The question addressed was which of 14 crystals that contain antimony attains a volume per atom of 27.204 Å³, within 0.300 Å³. The volume per atom was calculated successively for single candidates, using PBE+D3(BJ) with VASP 6.6.1.

Known values of the mean atomic mass for the candidates are listed as follows.

| candidate | structure | mean atomic mass (u) |
|---|---|---|
| BiSb3Te6 | R3m | 134.0 |
| BiSbSe3 | P2/m | 113.5 |
| AlGaSbP | P3m1 | 62.4 |
| Bi4Sb4Te6SeS5 | Pm | 116.4 |
| NbSbCl8 | P2 | 49.8 |
| GaAlSb2 | P-4m2 | 85.1 |
| ScBiSb2Te3Se3 | Pm | 111.7 |
| Bi2Sb6Te6Se5S | Pm | 117.1 |
| Sb4Te4SeS | C2/m | 110.8 |
| Sb2Te2O | P4/nmm | 102.9 |
| LiGaSb2Se5 | P3m1 | 79.4 |
| NbAlSb2Cl2 | P2/m | 72.4 |
| TaSbC2 | R3m | 81.7 |
| InSbTeSe2 | Cm | 104.4 |

Among crystals that contain antimony, a higher mean atomic mass has mostly been found together with a larger volume per atom in earlier results. The choice of the next candidate is guided by this. A first calculation for Bi2Sb6Te6Se5S gave 29.087 Å³. A result above the target was obtained, so InSbTeSe2 was selected, having a lower mean atomic mass of 104.4 u. The calculation gave 27.201 Å³. This crystal is therefore the one that was sought, and the search is ended.